Matching the change in volume per atom of AgSiB (P6_3/mmc) to a goal through the pressure

We want to find the pressure at which AgSiB (P6_3/mmc) has a change in volume per atom of -2.2 %, give or take 0.3 %. To find it, we run PBEsol calculations in Quantum ESPRESSO 7.5. The available settings are limited to 2.5, 5, 7.5 and 10 GPa.

We start at 7.5 GPa and get -5.8 %. Too low so far. To see which way the value moves, we make a second run at 5 GPa, which gives -4.0 %. From a straight line through the previous two runs, the estimate is about 2.5 GPa. The next run is at 2.5 GPa, as near to it as we can get, giving -2.1 %. That is within the tolerance, so the search ends here.